## Finding a wanted volume per atom among crystals of space group R-3m

The aim is to find, among 11 crystals of space group R-3m, one with a volume per atom of 14.7 Å³ ± 0.4 Å³. Candidates are calculated one by one with r2SCAN+SOC in the unnamed code. The mean atomic mass of each candidate is already known. It is listed below.

```
candidate  mean atomic mass (u)
LiBiO2                    61.98
CuAuSn                   126.41
Ti2AlC                    33.68
CuSbS2                    62.36
Nb2V3Mo                   72.43
B4C                       11.05
Ta5Nb                    166.28
YNbC2                     51.46
Ge2B13                    19.05
NiPdO2                    49.28
Ta2Al3Co                  83.63
```

Earlier results for crystals of space group R-3m show that those with a higher mean atomic mass mostly have a larger volume per atom. This guides the choice. The search begins with CuAuSn. The calculated volume per atom is 19.0 Å³. This is too high. A crystal with a lower mean atomic mass is next: Ta2Al3Co, with 83.63 u. It gives 14.5 Å³. This crystal is the one that was looked for.